Finding the strain along [100] under uniaxial stress at which SnSe (Pnma) reaches a given transverse strain

Our task is to locate the strain along [100] under uniaxial stress that brings the transverse strain of SnSe (Pnma) to −0.316 %, within 0.040 %, by means of r2SCAN+rVV10 calculations in the unnamed code. The admissible settings for a run are -1.6, -0.8, +0.8 and +1.6 %. No other values can be treated.

The calculation at −0.8 %, our starting point, gives 0.208 %. Because a crystal that is stretched in one direction usually shrinks across it, a result that is too high tells us on which side of the current setting to look. The next run uses +0.8 % and yields −0.173 %.

Drawing a straight line through the two most recent points, we expect the target at roughly +1.40 %. The closest setting we can use is +1.6 %. It gives −0.327 %. This agrees with the target within the tolerance, and the search concludes.

The following table gathers the runs just described, arranged in the order in which they were performed.

```
strain (%),transverse strain (%)
-0.8,0.208
0.8,-0.173
1.6,-0.327
```